It was to be found at which strain along [001] under uniaxial stress the bulk modulus of C (diamond) comes to 487.2 GPa, within 2.0 GPa. For this, calculations were run with PBEsol in Quantum ESPRESSO 7.5. Runs can only be carried out at the following settings: -3, -2, -1 and 0 %.

A first run was made at −2 % and gave 475.4 GPa. Too low a value was obtained, and one run does not show which way to go. A second run at −1 % gave 462.9 GPa. The last two runs, joined by a straight line, reach the target at about −2.9 %. The run at −3 %, the nearest available setting, gave 487.9 GPa. The tolerance is met by this value, so the search was concluded.